Sifting through crystals that contain cadmium in pursuit of a given effective electron mass

Here the search runs over 10 crystals that contain cadmium: the aim is an effective electron mass of 0.070 mₑ, within 0.007 mₑ, and each candidate is calculated on its own with PBEsol in the unnamed code. Here are the candidates alongside their band gap, as found in earlier calculations.

| candidate | band gap (eV) |
|---|---|
| MgCd4Te4Se (R3m) | 0.5 |
| BeCd2Se3 (P3m1) | 0.9 |
| Cd6SeS5 (Cm) | 0.9 |
| CdCu2SiSeS3 (Cm) | 0.9 |
| CdSnO3 (R3c) | 0.8 |
| MgBe4CdTe6 (P3) | 2.0 |
| Zn2CdHgSeS3 (Pm) | 0.4 |
| MnCd2SiO6 (Fm-3m) | 0.4 |
| Rb4CdAsP (R3m) | 0.6 |
| Cd4SiGeO8 (I-4) | 1.4 |

Looking at earlier results for crystals that contain cadmium, a larger band gap generally comes with a larger effective electron mass. This trend, limited to crystals that contain cadmium, shapes the search.

The search opens with MgCd4Te4Se, and the result is 0.078 mₑ. To bring the value down, the next choice has a smaller band gap: Zn2CdHgSeS3, at 0.4 eV, giving 0.073 mₑ. This crystal is the one the search set out to find.